The task was to find the pressure that brought the band gap of Na2Se (antifluorite) to 2.110 eV, within 0.009 eV. Each run was a PBEsol calculation done in Quantum ESPRESSO 7.5. We restricted ourselves to 0, 0.5, 1 and 2 GPa, because no calculations could be carried out at any other setting.

Our first run was at 0 GPa. It gave 2.010 eV.
We had started at one end of the range, and the result there was already too low. Because no setting lay further out on that side, the search could only continue in the other direction. The next run used 0.5 GPa and returned 2.061 eV.
From the last two points, a straight line gave about 0.98 GPa for the target. The nearest available setting was 1 GPa. It gave 2.109 eV.
This met the target of 2.110 eV within the tolerance, so we stopped.